## Candidates from crystals of space group R3m for a required band gap

Aim: among 10 crystals of space group R3m, find one with a band gap of 1.817 eV (tolerance 0.100 eV). Each candidate is calculated in turn with TASK, using VASP 6.6.1. All crystal structures had first been relaxed with r2SCAN. The mean atomic mass of each candidate is already known:

```json
[
  {"candidate": "CdO", "mean atomic mass (u)": 64.20},
  {"candidate": "ZnO", "mean atomic mass (u)": 40.69},
  {"candidate": "ScZnGaO4", "mean atomic mass (u)": 34.87},
  {"candidate": "HgO", "mean atomic mass (u)": 108.29},
  {"candidate": "AlInBi2", "mean atomic mass (u)": 139.94},
  {"candidate": "Ga5SbAs3P", "mean atomic mass (u)": 72.61},
  {"candidate": "KNbO3", "mean atomic mass (u)": 36.00},
  {"candidate": "IrHS2", "mean atomic mass (u)": 64.34},
  {"candidate": "MnInAsSe", "mean atomic mass (u)": 80.91},
  {"candidate": "InPbAsSe", "mean atomic mass (u)": 118.98}
]
```

Past results for crystals of space group R3m: where the mean atomic mass is higher, the band gap is mostly smaller. Choosing candidates on that basis.

Run 1: ScZnGaO4, with a band gap of 3.874 eV. Result above target. Next candidate HgO, whose mean atomic mass of 108.29 u is higher. It gives 0.000 eV. The last two results, joined by a straight line, meet the target at a mean atomic mass of about 73.85 u. Of the remaining crystals, Ga5SbAs3P (72.61 u) is closest. It gives 0.565 eV. That is below the target. Moved to a lower mean atomic mass with ZnO, at 40.69 u. Result: 2.064 eV. Going to a higher mean atomic mass because the value is too high: CdO, mean atomic mass 64.20 u, result 0.927 eV. Search finished after five runs with no match. On the present results and the search rule, the mean atomic mass wanted lies between 40.69 u and 64.20 u. The untried candidates all fall outside that range. Of those calculated, ZnO came closest, at 2.064 eV.